Calculations with HSEsol in VASP, made for one candidate at a time, are to find which of 10 films that contain aluminium has an ionisation energy of 5.58 eV, within 0.07 eV. The crystal structures had been relaxed beforehand with PBE.

From earlier calculations, the band gaps of the candidates are as follows.

```
candidate	crystal structure	film	band gap (eV)
Al2AsP(11-20)	P3m1	9.9 Å	2.3
Al5As3P2(11-20)	R3m	8.0 Å	1.9
AlIn2As3(11-20)	P3m1	6.4 Å	1.0
ScAlN2(110)	P4/mmm	8.7 Å	2.5
AlN(10-10)	wurtzite	10.8 Å	3.8
YScAlInN4(010)	Cm	8.8 Å	2.2
Al2S3(10-11)	R-3c	7.5 Å	3.6
AlAs(110)	zinc blende	10.1 Å	1.4
Al5SbAs3P(010)	Imm2	4.1 Å	2.1
AlB2N3(100)	Imm2	8.2 Å	3.7
```

For films that contain aluminium, previous results indicate that the ionisation energy is mostly higher where the band gap is larger. The search uses this to select candidates. First, Al2AsP(11-20) is calculated. Its ionisation energy comes out as 6.06 eV. The result is too high. The next candidate therefore has a smaller band gap: Al5As3P2(11-20), at 1.9 eV, which gives 6.00 eV. Since the value is too high, AlAs(110) is chosen next for its smaller band gap of 1.4 eV. It yields 5.84 eV. This is too high, so a crystal with a smaller band gap comes next: AlIn2As3(11-20), with a band gap of 1.0 eV. It gives 5.56 eV. This crystal meets the target, and the search ends after four runs.